Among 12 crystals that contain sulfur, one with a bulk modulus of 77 GPa, within 2 GPa, was to be found. Candidates were calculated one at a time with SevenNet-l3i5+D3(BJ) in SevenNet. The formation energy of each candidate is known from earlier calculations and is listed below.

| candidate | structure | formation energy (eV/atom) |
|---|---|---|
| PtSn2Se2S4 | C2/m | -0.464 |
| BiSbS3 | R3m | -0.412 |
| Li2C2SN2O | Pm | -0.732 |
| AuAsP2S7 | C2 | -0.169 |
| S3Cl2 | P2_1/c | -0.209 |
| Ca4PdS6 | R-3c | -1.650 |
| SiSnS4 | P-4m2 | -0.501 |
| LuAlGa2S6 | R3 | -1.123 |
| Zn8TeSeS6 | Cm | -0.754 |
| Ba2Hf7S16 | R-3 | -1.752 |
| GaIn3Se3S | Cm | -0.524 |
| HfSn2Se4S2 | Cm | -0.752 |

Earlier results for crystals that contain sulfur show that those with a higher formation energy mostly have a lower bulk modulus, and this was used to guide the choice of candidates.

The search was started with GaIn3Se3S, which gave 30 GPa.

Too low a result was obtained, and the next candidate, Ca4PdS6, was picked for its lower formation energy of -1.650 eV/atom. Its result is 58 GPa.

To bring the result up, Ba2Hf7S16 was taken next, as its formation energy of -1.752 eV/atom is lower. It gave 80 GPa.

No crystal meeting the criteria was identified in three runs. A formation energy in the range -1.752 eV/atom to -1.650 eV/atom is indicated by the results and by the rule used for the search, but no candidate that has not yet been tried lies in that range. The best result, 80 GPa, was obtained for Ba2Hf7S16.